The biaxial strain in the (001) plane is varied for OsSbSe (P2_1/c). The aim is a band gap of 1.20 eV, with a tolerance of 0.01 eV. PySCF 2.15.1 computes each run with PW91. A separate relaxation with PBEsol gave the crystal structures. The available settings are 0, +0.8, +1.6 and +2.4 %. No others can be used.

We start at +0.8 %. The result is 1.15 eV. Too low. A single run cannot show the direction. The next run is at 0 %. It yields 1.20 eV. This matches the target of 1.20 eV within the tolerance. The search ends after two runs.